## Finding the strain along [110] under uniaxial stress at which Ba2Hf2SO5 (I4/mmm) reaches a target mean nearest-neighbour distance

At which strain along [110] under uniaxial stress does the mean nearest-neighbour distance of Ba2Hf2SO5 (I4/mmm) reach 2.320 Å, within 0.001 Å? Runs with SevenNet-0 in SevenNet 0.13.0 answer this. The choice is limited to -2.25, -1.5, -0.75 and 0 %, since calculations are possible at these settings and at no others.

At 0 %, the first calculation gives 2.327 Å. It is known that stretching a crystal usually moves its atoms apart. Because the current value is too high, the next run used -1.5 % and obtained 2.315 Å. The last two runs, joined by a straight line, point to about -0.88 %. At -0.75 %, the nearest available setting, the result is 2.321 Å. This is within the tolerance. The search is complete after three runs.